The question is at which share of S replaced by Se the heat capacity at 300 K of CaS (rock salt) reaches 23.54 J/(K·mol of atoms), within 0.06 J/(K·mol of atoms). Calculations with PBEsol in VASP answer it. Runs can be carried out at 0, 25, 50, 75 and 100 % and at no other settings.

The first run is at 75 %. It gives 24.09 J/(K·mol of atoms). The value so far is too high. The direction of change is not yet known. A run at 50 % is made to find it. It gives 23.90 J/(K·mol of atoms).

Drawing a straight line through the last two results gives about 3 % for the target. The nearest setting available is 0 %. It yields 23.39 J/(K·mol of atoms). A linear estimate from the last two runs puts the target near 15 %. The closest setting that can be used is 25 %. The run there gives 23.67 J/(K·mol of atoms). No available setting meets the target. The results for 0 % and 25 % lie on either side of 23.54 J/(K·mol of atoms). Both miss the tolerance. The closest is 25 %, which gives 23.67 J/(K·mol of atoms). Straight-line interpolation puts the target at about 13 %.